The minimum optical phonon frequency of 10 crystals of the Cu3Au type is calculated one by one with HSE06 (unnamed code) until one reaches 100.14 cm⁻¹ within 5.00 cm⁻¹. From earlier calculations, mean nearest-neighbour distance is already available for each candidate:

| candidate | mean nearest-neighbour distance (Å) |
|---|---|
| AgPt3 | 2.7996 |
| NbRh3 | 2.7188 |
| FeNi3 | 2.5160 |
| Ni3Ge | 2.4954 |
| TiIr3 | 2.7115 |
| PtRu3 | 2.6822 |
| TiAl3 | 2.7978 |
| VAu3 | 2.9134 |
| CoCu3 | 2.5848 |
| Al3Pt | 2.7632 |

Previous results for crystals of the Cu3Au type: larger mean nearest-neighbour distance, mostly lower minimum optical phonon frequency. Used to order the candidates.

First candidate: Ni3Ge. Minimum optical phonon frequency: 157.62 cm⁻¹. Above target. The next candidate, CoCu3, has a larger mean nearest-neighbour distance of 2.5848 Å and returns 168.29 cm⁻¹. Away from the target with CoCu3, contrary to what mean nearest-neighbour distance suggested. Continuing the search. A candidate with a larger mean nearest-neighbour distance was needed because the result was too high. Al3Pt, with 2.7632 Å, gave 98.60 cm⁻¹. Accepted as the crystal looked for. Total: three runs.